The task is to find the share of Li replaced by Na at which LiC (Immm) has a volume per atom of 14.2 Å³, allowing a deviation of 0.2 Å³. To do so, we perform calculations with PBEsol in the unnamed code. The calculations can be carried out only at the following settings: 0, 33.3, 50, 83.3 and 100 %.

The first run, at 0 %, gives 11.4 Å³.
With the first run at an end of the range and its result too low, the remaining candidates lie on one side. 33.3 % is run next and gives 14.3 Å³.
This is within the tolerance of the target, so the search ends here after two runs.